The task in this entry is to find, among 10 sheets that contain oxygen, one whose electron affinity is 1.00 eV within 0.20 eV. Each candidate is calculated separately with LDA in GPAW. The structures used here had been relaxed beforehand with r2SCAN+D3(BJ), not with the method of the calculations themselves.

I list the band gap of each candidate as found in earlier calculations.

| candidate | form | band gap (eV) |
|---|---|---|
| AgNO2 | 3 layers | 0.738 |
| PbO | 3 layers | 2.187 |
| PtO2 | 2 layers | 1.402 |
| AlHO2 | 4 layers | 5.121 |
| ZnCdH4O4 | 2 layers | 2.040 |
| TeSeO6 | 2 layers | 2.407 |
| CdMoTeO6 | single layer | 3.050 |
| Hg4TeSO8 | single layer | 2.204 |
| AlClO | 2 layers | 5.736 |
| CaH2O2 | 3 layers | 3.978 |

The choice is guided by a trend seen earlier for sheets that contain oxygen. Where the band gap is larger, the electron affinity is mostly smaller. A first calculation, for Hg4TeSO8, gives an electron affinity of 4.90 eV. Since the result lies above the target, I choose a candidate with a larger band gap. It is AlHO2 (5.121 eV), and the result is 0.74 eV. The value falls short of the target. Next comes CaH2O2, with a smaller band gap of 3.978 eV, and it gives 1.09 eV. The search is complete after three runs, since this is the crystal sought.